We search 9 crystals that contain gallium for a maximum zone-centre phonon frequency without LO shift of 168 cm⁻¹, within 10 cm⁻¹, calculating one candidate at a time with PBEsol in VASP 6.6.1. We know the mean nearest-neighbour distance of every candidate from earlier calculations. The table shows them.

```
candidate     structure  mean nearest-neighbour distance (Å)
GaNi3        Cu3Au type                               2.4954
KGaGeO4            P6_3                               1.9277
Ga4CuIr            I422                               2.5721
TiGaAu2         Heusler                               2.7640
Ga4B2Sb3As3        P3m1                               2.3823
AlGa2InSb4          R3m                               2.6723
GaCuS2             P3m1                               2.2320
Ga3In2As2P3         R3m                               2.4225
GaAlP2             P3m1                               2.3592
```

We lean on a trend from earlier results. In crystals that contain gallium, the ones with a larger mean nearest-neighbour distance mostly show a lower maximum zone-centre phonon frequency without LO shift, and that tells us where to look. We begin with GaAlP2 and get 436 cm⁻¹. That is too high, so we pick a crystal with a larger mean nearest-neighbour distance: AlGa2InSb4, at 2.6723 Å, which gives 316 cm⁻¹. That lands too high. We choose TiGaAu2, which has a larger mean nearest-neighbour distance of 2.7640 Å, and get 163 cm⁻¹. So this is the crystal we are looking for, and we stop after three runs.